The question is which pressure brings the lattice parameter b of O (C2/m) to 5.74 Å within 0.02 Å. It is answered by runs with PBEsol+D3(BJ) in SIESTA 5.4.2. Results can be obtained at 0, 1.5, 3, 4.5 and 6 GPa only.

A first calculation at 6 GPa yields 5.55 Å.

So far the value is too low. It is known that pressure usually shortens the lattice parameters. This points to 3 GPa as the next setting. The result is 5.66 Å.

By a straight line through the last two results, the target lies at about 0.8 GPa. The nearest setting available is 1.5 GPa. There the result is 5.75 Å.

This meets the target of 5.74 Å. The search took three runs.